### Locating the biaxial strain in the (001) plane at which Al2CdSe4 (I-4) attains a prescribed band gap

This section follows a search for the biaxial strain in the (001) plane that gives Al2CdSe4 (I-4) a band gap of 3.52 eV, within 0.01 eV, the band gap being calculated with TASK in GPAW. All structures had first been relaxed with PBEsol, and the present calculations were carried out on these relaxed structures. At our disposal are runs at the settings 0, +0.8, +1.6 and +2.4 % and at no others, and it is within this set that the answer has to be found.

The first run, at 0 %, gives 3.69 eV. The search began at an end of the available settings, where the result proved too high. With every remaining option on the opposite side, the natural next step was +0.8 %, and it produced 3.66 eV. The direction was right but the step too small, so the next run is made further on, at +1.6 %, and gives 3.59 eV. Taking the last two results as lying on a straight line gives an estimate of about +2.40 % for the target. The closest setting available is +2.4 %, where the calculation gives 3.52 eV. The result falls within the tolerance of the target, and the search is complete after four runs.